Screening crystals that contain calcium by band gap

Among 11 crystals that contain calcium, which one has a band gap of 1.2 eV, to within 0.1 eV? Each candidate is calculated in turn with PBEsol, using CP2K. The following table gives the mean nearest-neighbour distance for each candidate, as found in earlier calculations.

```
candidate   structure  mean nearest-neighbour distance (Å)
CaCo2As2       I4/mmm                                2.478
Ca6BiPCl6      P4/mmm                                2.842
Ca3Ga           Fm-3m                                3.387
Sr2CaWO6         I4/m                                2.085
BaCaSn2O6      P4/mmm                                2.231
CaTa2SnO7        Imma                                2.053
CaZnC2O6          R-3                                1.486
Ba2Sr2CaO5         Cm                                2.508
CaAgGe          P-62m                                2.844
CaCo2Ge2       I4/mmm                                2.477
SrCaFePbO6      F-43m                                2.097
```

Among crystals that contain calcium, a larger mean nearest-neighbour distance has mostly gone with a smaller band gap in earlier results. This helps us decide which candidate to try.

1. We start with CaCo2Ge2. Its band gap is calculated to be 0.0 eV.
2. Too low. A smaller mean nearest-neighbour distance should help, so CaTa2SnO7 is next, with a mean nearest-neighbour distance of 2.053 Å. It gives 1.2 eV.

This crystal meets the requirement, so no further candidates need to be checked.